Finding the right biaxial strain in the (11-20) plane for a target volume per atom in GeSn4C3 (P3m1)

My question here is simple: what biaxial strain in the (11-20) plane brings the volume per atom of GeSn4C3 (P3m1) to 17.73 Å³, give or take 0.03 Å³? To find out, I ran LDA calculations in CP2K 2026.2. The settings available to me were limited to -1.5, -0.75, 0, +0.75 and +1.5 %.

At -0.75 %, the result is 17.54 Å³. So far the value was too low. It is well established that stretching a crystal usually gives it more volume, so the next setting to try was 0 %, and it gave 17.72 Å³. That meets the target: at 0 %, the value is 17.72 Å³, after two runs in total.